For CoPd (R-3m), the mean nearest-neighbour distance should reach 2.6483 Å, within 0.0008 Å. The task is to find the share of Co replaced by Ni at which this happens. Each run is a SevenNet-0 calculation in SevenNet. Runs are possible only at the following settings: 0, 25, 50, 75 and 100 %.

At 0 %, the first run gives 2.6497 Å. A value above the target at the end of the range leaves only one direction open. The run with 25 % comes next and gives 2.6478 Å. The target of 2.6483 Å is met within the tolerance. The search took two runs.